Among 12 single layers, we look for an in-plane Young's modulus of 70 N/m within 3 N/m, calculating one candidate after another with PBE in Quantum ESPRESSO 7.5. For each candidate, the mean nearest-neighbour distance is known from earlier calculations and is shown below.

| candidate | mean nearest-neighbour distance (Å) |
|---|---|
| SnS2 | 2.598 |
| Ge | 2.366 |
| WS2 | 2.420 |
| CdCl2 | 2.673 |
| SnO2 | 2.121 |
| WSeS | 2.466 |
| GaS | 2.359 |
| SnSe2 | 2.746 |
| TaS2 | 2.482 |
| VSe2 | 2.504 |
| ZrS2 | 2.574 |
| NbS2 | 2.485 |

Earlier results for single layers show that those with a larger mean nearest-neighbour distance mostly have a lower in-plane Young's modulus. This guides the choice of candidates. The first candidate is SnSe2, and its in-plane Young's modulus comes out as 56 N/m. The result falls short of the target. We move to a smaller mean nearest-neighbour distance and take CdCl2 (2.673 Å), which yields 24 N/m. The result for CdCl2 moved away from the target, against the rule of thumb, so the mean nearest-neighbour distance is not all that counts. The search continues. Since the value is below the target, we turn to WS2, with a smaller mean nearest-neighbour distance of 2.420 Å. It returns 139 N/m. From the last two results, a linear estimate points to a mean nearest-neighbour distance of roughly 2.572 Å. Among those left, ZrS2 is closest with 2.574 Å. It returns 72 N/m. That meets the target of 70 N/m within the tolerance. The search ends here, after four runs.